## Searching point defects in crystals that contain nitrogen for a given defect formation energy

I ask which of 10 point defects in crystals that contain nitrogen has a defect formation energy of 8.12 eV, within 0.30 eV, and calculate the defect formation energy for one candidate at a time with PET-OMat-S in UPET.

From earlier calculations, the candidates have the outward shifts of the neighbours shown here.

<table>
<tr><th>candidate</th><th>crystal structure</th><th>defect</th><th>mean outward shift of neighbours (Å)</th></tr>
<tr><td>Li16Nb2N8O</td><td>R-3</td><td>Li vacancy (next to 6 Li and 4 N), cell of 26 atoms</td><td>−0.093</td></tr>
<tr><td>Al2GaN3</td><td>Cmc2_1</td><td>Ga-on-N antisite (next to 1 Al and 3 Ga), cell of 24 atoms</td><td>0.289</td></tr>
<tr><td>YAl4GaN6</td><td>Cm</td><td>Ga-on-Al antisite (site 4 of 4), cell of 36 atoms</td><td>0.055</td></tr>
<tr><td>ScTiN2</td><td>Pmmn</td><td>Ti vacancy, cell of 31 atoms</td><td>0.106</td></tr>
<tr><td>Zr5C2N3</td><td>R-3m</td><td>N vacancy (site 2 of 2), cell of 39 atoms</td><td>0.056</td></tr>
<tr><td>AlGa5N6</td><td>Cm</td><td>Al-on-Ga antisite (site 1 of 5), cell of 36 atoms</td><td>−0.056</td></tr>
<tr><td>Hf5SiN8</td><td>F-43m</td><td>Hf vacancy (4-fold site), cell of 27 atoms</td><td>0.106</td></tr>
<tr><td>ZrHfCN</td><td>P3m1</td><td>Zr vacancy, cell of 35 atoms</td><td>0.130</td></tr>
<tr><td>HfTiN2</td><td>P-6m2</td><td>Hf vacancy, cell of 35 atoms</td><td>0.094</td></tr>
<tr><td>ZrHf2CN2</td><td>P3m1</td><td>Hf-on-Zr antisite, cell of 24 atoms</td><td>−0.023</td></tr>
</table>

For point defects in crystals that contain nitrogen, earlier results show that a higher defect formation energy mostly comes with a larger outward shift of the neighbours. This guides my choice among the candidates.

The Zr vacancy in ZrHfCN comes first and gives 6.13 eV.

That is too low, so I turn to a crystal with a larger outward shift of the neighbours: the Ga-on-N antisite in Al2GaN3, whose outward shift of the neighbours is 0.289 Å. It gives 7.96 eV.

This is the crystal I was looking for.